A crystal with a specified longitudinal speed of sound from among crystals with the half-Heusler structure

To find a crystal among 11 crystals with the half-Heusler structure with a longitudinal speed of sound of 5.2 km/s (within 0.1 km/s), candidates were calculated one after another at the HSE06 level using VASP. The mean atomic mass of each candidate, which was already known, is listed in the following table.

| candidate | mean atomic mass (u) |
|---|---|
| TiIrSb | 121 |
| NbCoSi | 60 |
| HfIrSb | 164 |
| TaIrSn | 164 |
| TaIrGe | 149 |
| NbRuAs | 90 |
| NbRuBi | 134 |
| NbRuP | 75 |
| LiMgAs | 35 |
| ZrIrSb | 135 |
| TaIrSi | 134 |

Among crystals with the half-Heusler structure, a higher mean atomic mass has mostly gone with a lower longitudinal speed of sound in earlier results, and the choice of candidates is guided by this. The first candidate is TaIrGe, with a calculated longitudinal speed of sound of 5.0 km/s. The value lies below the target, and the next candidate, ZrIrSb, has a lower mean atomic mass of 135 u. It yields 5.1 km/s. This matches the target of 5.2 km/s within the tolerance, so this crystal is the one in question.